# Selecting crystals that contain phosphorus by maximum zone-centre phonon frequency without LO shift

Goal: find, among 14 crystals that contain phosphorus, a crystal whose maximum zone-centre phonon frequency without LO shift is within 30.00 cm⁻¹ of 489.25 cm⁻¹. The maximum zone-centre phonon frequency without LO shift of each candidate is calculated separately with PET-OMat-S in UPET.

Earlier calculations give the volume per atom of each candidate, listed below.

| candidate | volume per atom (Å³) |
|---|---|
| Mn2PtRuP2 (Pmn2_1) | 13.585 |
| ErP (rock salt) | 22.110 |
| AlBPN (P3m1) | 11.649 |
| B4PN3 (Amm2) | 7.376 |
| B3SbAsP (P3m1) | 14.676 |
| GaInAsP (P-4m2) | 25.064 |
| Al2AsP (Pmn2_1) | 22.146 |
| NbPO5 (P4/nmm) | 12.716 |
| Au4SiPbP4 (Amm2) | 20.752 |
| Ga3In3Sb2P4 (P3m1) | 26.631 |
| Ga6Sb5P (Pmm2) | 28.320 |
| Al5In3P8 (Cm) | 22.752 |
| AlIn2SbP2 (I4mm) | 23.682 |
| Al3BAsP3 (Pmm2) | 18.981 |

The search draws on a trend seen earlier for crystals that contain phosphorus: a larger volume per atom mostly comes with a lower maximum zone-centre phonon frequency without LO shift.

1. Candidate 1, AlBPN, yields 841.37 cm⁻¹.
2. Too high. Next is Al3BAsP3, whose volume per atom is larger at 18.981 Å³. Result: 618.70 cm⁻¹.
3. From a straight line through the last two points, the target lies at a volume per atom of about 23.243 Å³, so AlIn2SbP2, the nearest remaining candidate at 23.682 Å³, is next and gives 297.08 cm⁻¹.
4. The last two results, on a straight line, place the target near a volume per atom of 20.873 Å³. We take Au4SiPbP4, the closest of the rest at 20.752 Å³, and obtain 503.71 cm⁻¹.

The search therefore ends: this is the crystal sought.